Mean nearest-neighbour distance of GaN (wurtzite) as a function of biaxial strain in the (0001) plane

We look for the biaxial strain in the (0001) plane that brings the mean nearest-neighbour distance of GaN (wurtzite) to 1.931 Å. A deviation of 0.001 Å is allowed. The method is PBEsol, in ABINIT. Runs are possible only at -2.25, -1.5, -0.75 and 0 %.

We begin at -0.75 % and get 1.939 Å. So far the value is too high. Since stretching a crystal usually moves its atoms apart, we move to -2.25 %. The result is 1.923 Å. The last two runs give a straight line. It reaches the target at about -1.50 %. We run at -1.5 %, the nearest setting, and get 1.931 Å. This is within the tolerance. The search ends.